We are looking for a crystal with a longitudinal speed of sound of 7.400 km/s, give or take 0.200 km/s, among 11 crystals of space group Cmmm. Each candidate is calculated in turn with SevenNet-l3i5, using SevenNet. From earlier work, the volume per atom of each candidate is as follows.

```
candidate   volume per atom (Å³)
ZrTa2NbN4                   11.2
LaLuMgGe2                   23.7
ZrSiO4                      10.7
Sc2GaInN4                   11.5
TiMo                        16.1
Mn2GaB2                      9.3
LaNiPt4                     18.2
SiGeO4                       8.8
Ba3Nb2SnO9                  14.6
AgMo3                       16.3
ZnCd3F8                     15.0
```

For crystals of space group Cmmm, earlier data show a lower longitudinal speed of sound mostly accompanying a larger volume per atom. That trend informs which candidate comes next.

1. Starting with Ba3Nb2SnO9: 6.112 km/s.
2. As the result is below the target, the next candidate should have a smaller volume per atom. Sc2GaInN4, at 11.5 Å³, comes out at 7.377 km/s.

That matches the target of 7.400 km/s. Search closed after two runs.